At which biaxial strain in the (010) plane does the density of SbI3Cl8 (P-1) reach 3.56 g/cm³, within 0.01 g/cm³? This was determined with r2SCAN+D3(BJ) calculations in VASP. At -4.5, -3, -1.5 and 0 %, and at no other setting, runs could be performed.

A value of 3.47 g/cm³ is obtained in the first run, at 0 %. Because stretching a crystal usually lowers its density, a result that is too low points to −1.5 % as the next setting. That run gives 3.52 g/cm³. The linear estimate based on the last two runs is about −2.7 %. Running at the nearest available setting, −3 %, yields 3.58 g/cm³. Between the adjacent settings −3 % and −1.5 % the results enclose 3.56 g/cm³ without either lying within the tolerance. A linear estimate between them gives about −2.5 %. The closest of the computed results is 3.58 g/cm³, obtained for −3 %.